### The strain along [001] under uniaxial stress at which ScN (rock salt) reaches the wanted mean nearest-neighbour distance

Our aim was to tune the strain along [001] under uniaxial stress until the mean nearest-neighbour distance of ScN (rock salt) came within 0.0007 Å of 2.2457 Å. All runs were done in VASP with PBE. Our choice was restricted to the settings we could actually run, which were 0, +1, +2 and +3 %.

At 0 %, the result is 2.2590 Å. The value from the first run, at the extreme setting, was too high. With only one direction left to go, we moved on to +1 %. This run gave 2.2543 Å. Following a straight line through the two latest points, the target should be at roughly +2.8 %. At +3 %, the closest setting available, we get 2.2454 Å. That lies within the tolerance of the target, so no more runs are needed.

For reference, the following table collects every run described above in the order they were done.

```
strain (%)	mean nearest-neighbour distance (Å)
0	2.2590
1	2.2543
3	2.2454
```